Search among 8 films with (100) faces that contain germanium for a work function of 4.43 eV, tolerance 0.04 eV. Method: r2SCAN in VASP, one candidate per run. The table lists the mean nearest-neighbour distance for each candidate, from earlier calculations.

```
candidate        crystal structure    film  mean nearest-neighbour distance (Å)
NaAlGe(100)                 P4/nmm  10.4 Å                                2.736
NbWSi2Ge2(100)                C2/m  12.2 Å                                2.601
Ti2Ag2SiGe(100)             Pmn2_1   7.6 Å                                2.546
TiCoSiGe(100)               Pmn2_1   7.6 Å                                2.369
HfNiGe2(100)                Pmn2_1   3.9 Å                                2.400
SrPd2Ge2(100)               I4/mmm   8.7 Å                                2.622
Cu2GeSe3(100)                 Imm2   7.9 Å                                2.353
HfTiSi3Ge(100)                  C2   8.6 Å                                2.524
```

The choice follows a trend seen in earlier results. For films with (100) faces that contain germanium, those with a larger mean nearest-neighbour distance mostly have a smaller work function.

1. We start with SrPd2Ge2(100). Result: 3.85 eV.
2. The value falls short. A crystal with a smaller mean nearest-neighbour distance should help. HfNiGe2(100), at 2.400 Å, gives 4.96 eV.
3. A straight line through the last two results puts the target at a mean nearest-neighbour distance of about 2.506 Å. Of those left, HfTiSi3Ge(100) comes nearest (2.524 Å). It gives 4.13 eV.

Search closed. Based on the results so far and the search rule, the target crystal should have a mean nearest-neighbour distance between 2.400 Å and 2.524 Å. No untried candidate falls in that range. The closest result was that of HfTiSi3Ge(100), at 4.13 eV.